The aim here is to find the pressure at which MgZn2Cd2S5 (R3m) attains a static permittivity of 8.5, to within 0.1. The answer comes from calculations with PBE, run in the unnamed code. Within this study, a crystal can be computed at 0, 2, 4 and 6 GPa only.

An initial run is made at 0 GPa, and it gives 9.3.

Since the first run already used an extreme setting and its result came out too high, there was no choice about the direction of the next step. That step was 4 GPa, with a result of 8.5.

The value is acceptably close to 8.5, and no further runs are required.